Using PET-MAD-S 1.6 in UPET 0.3.1, we look for the biaxial strain in the (0001) plane that brings the density of HfCd2 (P6_3/mmc) to 10.519 g/cm³, within 0.030 g/cm³. We restrict the search to -2, -1, 0, +1 and +2 %, since these are the only settings at which a run is possible.

We begin at 0 %, which gives 10.814 g/cm³. The value so far is too high. Since stretching a crystal usually lowers its density, we move to +2 %, which gives 10.527 g/cm³. That value lies close enough to the target, 10.519 g/cm³, and we stop after two runs.